### A target band gap among crystals of four elements

Here we have 10 crystals of four elements, and we want the one whose band gap is 1.5 eV, give or take 0.1 eV. The band gap of each candidate gets calculated with LDA in SIESTA, one after the other. Just so it's clear where the structures come from, they had been relaxed with PBE beforehand, not with the method used for these values.

The table gives the mean atomic mass for all the candidates, known beforehand.

```
candidate,structure,mean atomic mass (u)
SrCaZr2O6,P4/mmm,40.6
Li3PSeS3,Aem2,28.4
Na7LiB4O10,P1,16.9
MgZnGa4O8,F-43m,35.5
NbCrS2O2,Cmmm,40.2
CoPdSiGe,P4mm,66.5
CdHgSeS,P3m1,106.0
Zn2GeSnN4,Pc,47.3
Rb4FeSbCl12,P4/mmm,52.5
Zn2GeSnO6,R3,41.8
```

Here is what guides the choice: among crystals of four elements, a higher mean atomic mass mostly goes with a smaller band gap, going by earlier results.

We start with Na7LiB4O10, whose band gap comes out as 3.5 eV. That is too high, so a crystal with a higher mean atomic mass comes next: Rb4FeSbCl12, with a mean atomic mass of 52.5 u. It gives 0.0 eV. A linear estimate from the last two results suggests a mean atomic mass of roughly 37.2 u. The nearest remaining candidate is MgZnGa4O8, with 35.5 u, and it gives 2.6 eV. From a straight line through the last two results, we'd want a mean atomic mass around 42.7 u. That points to Zn2GeSnO6 (41.8 u), with a result of 1.5 eV. So the search is over, since this crystal is the one being looked for.